Using SevenNet-l3i5 in SevenNet, we calculate the Debye temperature of 10 crystals that contain indium one by one until a value of 179.89 K, within 10.00 K, is found.

The volume per atom of each candidate is known from earlier calculations and is listed below.

| candidate | structure | volume per atom (Å³) |
|---|---|---|
| InAg3Au | R3m | 19.22 |
| AlGa3In2Sb6 | P3m1 | 32.22 |
| InFe3C | Pm-3m | 11.54 |
| Al2GaInCu4O8 | C2/m | 11.46 |
| YSc2In2N5 | P-1 | 12.86 |
| Al3InO6 | R3 | 9.73 |
| Al2GaIn2P5 | R3m | 22.90 |
| InNiAg2Au | R3m | 17.68 |
| GaInP2 | P3m1 | 23.66 |
| Al4In4Sb3AsP4 | Cm | 27.30 |

Earlier results for crystals that contain indium show that those with a larger volume per atom mostly have a lower Debye temperature. This guides the choice of candidates.

We start with Al2GaInCu4O8, which gives 476.20 K.

To lower the result, we select GaInP2, with a larger volume per atom of 23.66 Å³. Its value is 325.87 K.

The value is too high. We therefore turn to Al4In4Sb3AsP4, whose volume per atom is larger at 27.30 Å³, and obtain 268.51 K.

This is above the target, so a crystal with a larger volume per atom is next: AlGa3In2Sb6, with 32.22 Å³. It gives 180.13 K.

With a result matching 179.89 K, this crystal is the one sought, identified after four runs.